Target: a longitudinal speed of sound of 5.744 km/s, within 0.080 km/s. Candidates: 15 crystals that contain cadmium. Method: PBEsol in VASP 6.6.1, one candidate per run. Known values of the mean nearest-neighbour distance, from previous calculations, for all candidates:

```
candidate           mean nearest-neighbour distance (Å)
CdZnS2 (P3m1)                                    2.3733
BaCd3F8 (Pm-3m)                                  2.3916
Zn3CdO4 (P-4m2)                                  2.0041
CdHgS2 (P3m1)                                    2.5344
Mg2ZnCdS4 (P3m1)                                 2.4082
CaCdF4 (P4/mmm)                                  2.3439
MgCdHgS3 (P3m1)                                  2.4906
Mg2Zn2CdTe5 (Imm2)                               2.7158
Mg3ZnCd2Te6 (Cm)                                 2.7233
Zn3CdO4 (Cm)                                     1.9957
Y4Cd3Hg (Im-3m)                                  3.1876
MgCdTe2 (I-42d)                                  2.7927
ScInCdO4 (R3m)                                   2.1092
CdHgSeS (P3m1)                                   2.5633
Cd2HgTeS2 (P3m1)                                 2.5773
```

Previous results on crystals that contain cadmium indicate that the longitudinal speed of sound is mostly lower when the mean nearest-neighbour distance is larger. This trend directs the search.

For CaCdF4, the first candidate, the longitudinal speed of sound is 5.520 km/s.

The result falls short of the target. Next comes ScInCdO4, whose mean nearest-neighbour distance is smaller at 2.1092 Å. Result: 5.783 km/s.

The search ends with this crystal.